Searching crystals that contain lithium for a given elastic constant C44

Aim: among 8 crystals that contain lithium, find one with an elastic constant C44 of 23 GPa, within 1 GPa. Candidates are calculated one by one with PET-OMAD-S in UPET 0.3.1. Earlier calculations give the volume per atom of each candidate, as listed below.

```
candidate     structure  volume per atom (Å³)
Li2ZnIr           F-43m                 12.91
Li2CdAg           F-43m                 16.93
LiMgSb     half-Heusler                 23.89
LiAl              Fd-3m                 15.76
BaLiBi         P6_3/mmc                 32.27
LiLaSi         P6_3/mmc                 21.84
LiMg          CsCl type                 19.80
LiGa2Rh         Heusler                 13.39
```

Earlier results for crystals that contain lithium show that those with a larger volume per atom mostly have a lower elastic constant C44. This guides the choice here, though the rule is drawn from crystals that contain lithium only.

Starting with Li2ZnIr, the result is 65 GPa. Since the value is too high, LiMgSb is chosen for its larger volume per atom of 23.89 Å³. Its result is 28 GPa. That is too high, so next comes a crystal with a larger volume per atom: BaLiBi, at 32.27 Å³. It gives 23 GPa. This is the crystal in question, and the search ends.